At what pressure is the lattice parameter a of Zn6Te2Se3S (P3m1) 4.051 Å, to within 0.004 Å? We find out with optB88-vdW calculations in SIESTA. Runs are possible only at 0, 1.5, 3 and 4.5 GPa.

The first run, at 0 GPa, gives 4.114 Å. The value so far is too high. Since pressure usually shortens the lattice parameters, the next run uses 1.5 GPa. It gives 4.083 Å.

A straight line through the last two results puts the target at roughly 3.0 GPa. At 3 GPa, the nearest setting available, the value is 4.049 Å. With this result inside the tolerance, the search ends. It takes three runs in all.